### Biaxial strain in the (001) plane as a control on the density of states near the Fermi level of VRuO4 (Cmmm)

Using PBEsol in Quantum ESPRESSO 7.5, we searched for the biaxial strain in the (001) plane giving a density of states near the Fermi level of 0.537 states/eV per atom for VRuO4 (Cmmm), to within 0.005 states/eV per atom. Runs were possible only at -1.5, 0, +1.5 and +3 %.

A first run at 0 % gave 0.573 states/eV per atom. The result exceeded the target. To find the direction, a second run followed at +3 %, which gave 0.513 states/eV per atom.

Following a straight line through the previous two runs to about +1.8 %, we ran at the nearest setting, +1.5 %, and obtained 0.536 states/eV per atom. This was within the tolerance, and the search ended after three runs.